I wanted to find the pressure at which ZrCl4 (P2/c) had a lattice parameter a of 5.87 Å, to within 0.02 Å, and ran r2SCAN+D3(BJ) calculations in VASP to find it. The calculations could only be run at 0, 1.5, 3 and 6 GPa.

Starting at 0 GPa, I got 6.31 Å.

With the result too high, I used the fact that pressure usually shortens the lattice parameters to pick the side of the next step. 3 GPa gave 6.01 Å.

Right direction, not far enough. The next run, further along at 6 GPa, gave 5.86 Å.

That was within the tolerance of the target, so the search stopped there.

Between the runs, an interpolation put the exact value of 5.87 Å at around 5.80 GPa.